Which of 11 crystals of three elements has an effective electron mass of 0.87 mₑ within 0.03 mₑ? Candidates calculated in turn with vdW-DF-C09 using SIESTA. Relaxation was done separately, with PBE.

Band gap for each candidate, from earlier calculations:

```
candidate  structure  band gap (eV)
Si3SnO8          R3m           2.96
ZrHf3S8        P-4m2           0.60
AlGaO3            Cm           2.86
Ga5As3P2       I-4m2           0.61
MgZn3O4         P3m1           1.17
MgCr2O4         Cmcm           1.38
Hf3TiS8        P-4m2           0.33
AlGaS3          C2/m           1.35
Si3GeO8          R3m           4.56
YNbO4           Cmmm           2.10
Ga3InO6           Cm           1.17
```

Guide for the search: in earlier results for crystals of three elements, effective electron mass mostly rises with band gap, a larger band gap going with a larger effective electron mass.

Run 1, AlGaS3: effective electron mass 0.19 mₑ.

To bring the result up, Si3SnO8 is calculated next, with a larger band gap of 2.96 eV. It gives 0.88 mₑ.

That meets the target of 0.87 mₑ, so this crystal is the one looked for. Stopped after two runs.